### Finding the thickness of a film with (10-10) faces at which AlN (wurtzite) reaches the wanted band gap

My goal was a band gap of 2.695 eV for AlN (wurtzite), within 0.010 eV, by adjusting the thickness of a film with (10-10) faces. I did the calculations in SIESTA 5.4.2 at the PBE+D3 level. All structures had been relaxed with LDA first, and I used them as they were. I can't choose the setting freely. The runs can be done at 5.4, 10.7, 16.1 and 21.4 Å and at no other values.

My first run, at 16.1 Å, gave 2.886 eV.

The value was above the target. Since a single run doesn't show the direction, I made a second one at 5.4 Å, which gave 2.697 eV.

That falls within the tolerance, so I did not need further runs. It took two runs in all.